The task is to find, among 8 crystals of space group I-42d that contain selenium, a crystal with a transverse speed of sound of 1.51 km/s, to within 0.04 km/s. Each candidate is calculated separately with r2SCAN in GPAW. Known values of the mean nearest-neighbour distance from earlier calculations are given for all candidates in the table below.

\begin{tabular}{lr}
\hline
candidate & mean nearest-neighbour distance (Å) \\
\hline
NaAlSe2 & 2.519 \\
Ga2GeSe & 2.458 \\
GaAgSe2 & 2.482 \\
Ga2SiSe & 2.435 \\
ZnCdSe2 & 2.503 \\
SiSe2 & 2.292 \\
GeSe2 & 2.371 \\
NaGaSe2 & 2.534 \\
\hline
\end{tabular}

For crystals of space group I-42d that contain selenium, earlier results link a larger mean nearest-neighbour distance to a lower transverse speed of sound in most cases. The choice of candidates follows this rule.

The search begins with GeSe2, which gives 1.71 km/s. The value is too high. Ga2SiSe, with a larger mean nearest-neighbour distance of 2.435 Å, comes next and gives 2.92 km/s. Against expectation, Ga2SiSe moved the result away from the target. The mean nearest-neighbour distance alone does not decide, and the search continues. Since the value is above the target, the next choice is NaGaSe2, whose mean nearest-neighbour distance is larger at 2.534 Å. The result is 1.50 km/s. The result matches the target of 1.51 km/s, so this is the crystal sought. The search ends after three runs.